In this exercise we search among 12 crystals of space group P4/mbm for one whose longitudinal speed of sound is 7.2 km/s within 0.2 km/s. Each candidate is calculated in turn with PET-OMAD-S in UPET. For each candidate, the volume per atom has been calculated before, and we gather these values in the table below.

| candidate | volume per atom (Å³) |
|---|---|
| Ta3Ga2 | 16.20 |
| YB2C2 | 9.96 |
| LiNbO3 | 11.24 |
| Nb3C2 | 11.81 |
| Zr2TaGe2 | 17.88 |
| ScB2C2 | 8.87 |
| Li2Ge5 | 16.33 |
| LiLa2Rh2 | 22.23 |
| Li2Ga5 | 16.08 |
| Li2Cd5 | 19.88 |
| Ta3B2 | 12.39 |
| LaB2C2 | 11.45 |

For crystals of space group P4/mbm, earlier results indicate that volume per atom and longitudinal speed of sound mostly run against each other. A larger volume per atom tends to mean a smaller value of longitudinal speed of sound, and we let this steer the search.

For Ta3Ga2, our first candidate, the result is 4.8 km/s.

The value lies below the target, so the next candidate should have a smaller volume per atom. We take Nb3C2, with 11.81 Å³, and obtain 7.2 km/s.

We have therefore found the crystal we were looking for, after two runs in total.